### A search among crystals of space group R3 for a given band gap

The search looks among 13 crystals of space group R3 for one with a band gap of 2.9 eV ± 0.1 eV. Candidates are calculated one by one with PBE+U in SIESTA 5.4.2. All calculations used structures relaxed beforehand with PBE.

Known values of mean atomic mass for all candidates:

```
candidate  mean atomic mass (u)
ScFeBi2O6                  61.5
MgTi2GeO6                  28.9
TiCd2GeO6                  44.1
Ti2MnCdO6                  35.9
TiZn2GeO6                  34.7
MgTi2MnO6                  27.1
MgTi2ZnO6                  28.1
Zn2GeSnO6                  41.8
Zr2FeCuO6                  39.8
MgSi2GeO6                  24.9
Mg2TiGeO6                  26.5
Hf2FeCuO6                  57.2
MgGeSn2O6                  43.0
```

Within crystals of space group R3, earlier results link a higher mean atomic mass to a smaller band gap in most cases. Candidates are chosen with this in mind.

The search begins with TiCd2GeO6, which gives 2.2 eV. To bring the value up, TiZn2GeO6 is chosen for its lower mean atomic mass of 34.7 u. It yields 3.0 eV. The search therefore ends: this is the crystal sought.